This search finds the biaxial strain in the (111) plane for which CsSnI3 (cubic perovskite) reaches a volume per atom of 46.43 Å³, with a tolerance of 0.04 Å³. Runs use PBEsol in GPAW 26.7.0. Calculations can be set up at -2.4, -1.6, -0.8 and 0 % and at no other settings.

The search begins at 0 %, with a result of 46.71 Å³. The value is too high. Since stretching a crystal usually gives it more volume, the next run uses −0.8 %, which gives 46.44 Å³. That meets the target within the tolerance. The search stops here after two runs.